**Finding the biaxial strain in the (010) plane that gives AlGa5As3P3 (Pm) a target band gap**

This workflow searches for the biaxial strain in the (010) plane that brings the band gap of AlGa5As3P3 (Pm) to 0.45 eV (tolerance 0.03 eV). Each run is an LDA calculation in SIESTA. The geometries used here were obtained from an earlier relaxation with PBE. Runs are possible at 0, +1.2, +2.4 and +3.6 % and at no other setting.

Starting at +1.2 % gives a value of 0.68 eV. The value is above the target. With only one point, the direction is not yet known, so the next run is at +2.4 %, giving 0.44 eV. That is within the tolerance of the target value, and no further runs are needed.